Here we look for the pressure at which the minimum direct gap of CaSe (rock salt) equals 2.88 eV, within 0.01 eV, based on PBEsol calculations in the unnamed code. Runs are available only at the following settings: -2, -1, 0, 0.3, 0.7, 1.5, 3, 5, 7.5 and 10 GPa.

The first run, at 0 GPa, gives 2.85 eV. Too low so far. To find out which way to move, a second run is done at 0.7 GPa, with a result of 2.83 eV.

The last two runs, joined by a straight line, give an estimate of about -1.05 GPa. The next run therefore goes to -1 GPa, the nearest available setting, giving 2.88 eV. This result is close enough to the target of 2.88 eV, and the search stops after three runs.